For Si2GeN4 (R3m), the pressure is sought at which the minimum direct gap equals 2.661 eV within a tolerance of 0.010 eV. The minimum direct gap is calculated with PBEsol using CP2K 2026.2. The underlying structures are those obtained from an earlier relaxation with r2SCAN. Calculations are available only at 0, 4, 8 and 16 GPa.

Initially, a run is made at 8 GPa. It returns 2.721 eV. Since the result exceeds the target and the direction of the dependence is not yet known, a further run follows at 16 GPa. The result there is 2.826 eV. The last two results, joined by a straight line, point to about 3.4 GPa. The nearest available setting is used, at 4 GPa, and gives 2.665 eV. This satisfies the tolerance. The search therefore ends, having required three runs in total.